The following question is considered: at which share of Na replaced by Li is a density of 0.539 g/cm³ obtained for Na (bcc), within 0.020 g/cm³? It is answered by calculations with AM05 in VASP 6.6.1. The settings open to calculation are restricted to 0, 37.5, 87.5 and 100 %.

A value of 0.923 g/cm³ results from the first run, at 37.5 %. This value is too high. Since a single run does not show in which direction to proceed, a second run is made at 0 %. It gives 1.050 g/cm³.

The last step went in the wrong direction, so the next run is made at 87.5 %, on the other side. It gives 0.653 g/cm³. The last step went in the right direction but not far enough, so the next run is made at 100 %. It gives 0.551 g/cm³. This is within the tolerance, and the search ends.

The complete set of runs discussed above is given in the table that follows, arranged in the order of execution.

```
share replaced (%)  density (g/cm³)
37.5                          0.923
0                             1.050
87.5                          0.653
100                           0.551
```